We wanted to find the share of F replaced by O at which NaCoF4 (Cmmm) had a lattice parameter c of 3.100 Å, give or take 0.001 Å. For that we ran PBEsol in VASP 6.6.1. Only the settings 0, 6.25, 12.5 and 25 % are admissible for the calculations.

We started at 6.25 % and got 3.114 Å.

Since the result was too high and one run said nothing about the direction, the next run went at 25 %. It came out at 3.100 Å.

That was within the tolerance, so we stopped there.